In this example we want to find the pressure at which the lattice parameter c of HfCl3 (P6_3/mcm) comes to 5.8685 Å, within 0.0030 Å. We answer this with calculations using r2SCAN+D3(BJ) in VASP. Only 0, 0.5, 1, 1.5 and 2 GPa are available as settings for the runs, and any answer must be chosen from among them.

We begin with a first run at 1 GPa, which gives 5.8756 Å. Since the result so far is too high and since pressure usually shortens the lattice parameters, the sensible next step is 1.5 GPa. Running it gives 5.8598 Å. The search stops at this point because the target 5.8685 Å falls between the results of the neighbouring settings 1 GPa and 1.5 GPa, and both lie outside the tolerance. The closer one is 1 GPa, giving 5.8756 Å. Interpolating along a straight line between the two results places the target at about 1.22 GPa.